The pressure at which Na8Ti3SnO12 (C2) reaches a target mean nearest-neighbour distance

Calculations with PBEsol in the unnamed plane-wave code locate the pressure at which the mean nearest-neighbour distance of Na8Ti3SnO12 (C2) comes to 2.054 Å, accepting a deviation of 0.001 Å. We compute this quantity only at 0, 2, 4 and 8 GPa.

Starting at 0 GPa, we obtain a value of 2.083 Å.

The value so far is too high. Since pressure usually brings the atoms closer together, the next run uses 4 GPa, which gives 2.068 Å.

A straight line through the last two runs reaches the target at about 7.7 GPa. The nearest available setting, 8 GPa, gives 2.054 Å.

This result lies within the tolerance, and the search ends.

The complete set of runs, in the order we ran them, is as follows.

```
pressure (GPa)  mean nearest-neighbour distance (Å)
0                                             2.083
4                                             2.068
8                                             2.054
```